## Screening crystals of space group P-62m for a chosen maximum zone-centre phonon frequency without LO shift

Among 15 crystals of space group P-62m, I looked for one with a maximum zone-centre phonon frequency without LO shift of 279.53 cm⁻¹ (within 20.00 cm⁻¹), calculating the candidates one after another with PET-OMat-S in UPET. For each candidate, the mean nearest-neighbour distance is known from previous calculations and is shown below.

\begin{tabular}{lr}
\hline
candidate & mean nearest-neighbour distance (Å) \\
\hline
Li6CoSb2 & 2.771 \\
Na5AgTe3 & 2.957 \\
VIrSi & 2.453 \\
Li6CoPb2 & 2.784 \\
Rb5AgSe3 & 3.105 \\
TiMoSi & 2.563 \\
Ta6Si2B & 2.558 \\
FeAuP & 2.365 \\
Y3MnO6 & 2.072 \\
MnFeBi & 2.705 \\
HfTiSi & 2.656 \\
ScAuP & 2.573 \\
Tl5AgSe3 & 2.959 \\
LiLaNi & 2.791 \\
VCoSi & 2.361 \\
\hline
\end{tabular}

The choice of candidates is guided by earlier results for crystals of space group P-62m, in which a larger mean nearest-neighbour distance has mostly gone together with a lower maximum zone-centre phonon frequency without LO shift.

Tl5AgSe3 was calculated first and gives a maximum zone-centre phonon frequency without LO shift of 163.04 cm⁻¹.

As the result lies below the target, the search continues with MnFeBi, where the mean nearest-neighbour distance is smaller at 2.705 Å, and obtains 209.07 cm⁻¹.

Following a linear estimate based on the last two results, a mean nearest-neighbour distance near 2.316 Å should hit the target. Among the candidates left, VCoSi (2.361 Å) is nearest and gives 453.58 cm⁻¹.

The last two results, joined by a straight line, suggest a mean nearest-neighbour distance of about 2.606 Å. That makes ScAuP the next choice, with 2.573 Å, and it returns 272.57 cm⁻¹.

This is the crystal we were looking for, so the search stops here.